Aim: find the pressure at which PtSn (NiAs type) has a lattice parameter a of 4.050 Å, within 0.003 Å, using LDA in Quantum ESPRESSO 7.5. Settings are limited to 0, 2, 4 and 6 GPa.

The search starts at 0 GPa, which gives 4.088 Å. Pressure usually shortens the lattice parameters. With the current value too high, the next setting is 4 GPa, which yields 4.051 Å. This meets the target of 4.050 Å within tolerance, and no further runs are needed.